Which of these 13 crystals that contain vanadium has a formation energy of -0.1520 eV/atom, within 0.0300 eV/atom? I calculated the formation energy one candidate at a time with MACE-MPA-0 in MACE 0.3.16. Earlier calculations give the mean nearest-neighbour distance of every candidate, listed below.

```
candidate            mean nearest-neighbour distance (Å)
HfVH3 (Cmcm)                                      1.8484
ZrV (Cmmm)                                        2.8083
VRuN2 (P-6)                                       1.9705
ScVAl2 (Pmmm)                                     2.7205
VMnAsP (P3m1)                                     2.3606
Ta4NbVN6 (P3)                                     2.0609
ZrV2H4 (I4_1/a)                                   1.8351
VMoAs2 (P-6m2)                                    2.5207
TaVC2 (R-3m)                                      2.1453
VWAs2 (P-3m1)                                     2.5031
HfV2CN2 (P3m1)                                    2.1137
V3WC4 (Pm-3m)                                     2.1107
ScHfV2Al4Sb4 (C222)                               2.8140
```

Among crystals that contain vanadium, a larger mean nearest-neighbour distance has mostly gone with a higher formation energy in earlier results, so the search uses that as a guide.

1. Starting with ZrV2H4, the calculated formation energy is -0.4172 eV/atom.
2. The result is below the target, so the next candidate should have a larger mean nearest-neighbour distance. V3WC4 has 2.1107 Å and comes out at -0.3103 eV/atom.
3. A linear estimate from the two most recent results suggests a mean nearest-neighbour distance of approximately 2.5188 Å. The nearest remaining candidate is VMoAs2, with 2.5207 Å, which yields -0.1552 eV/atom.

This crystal fits the target of -0.1520 eV/atom. The search ends here.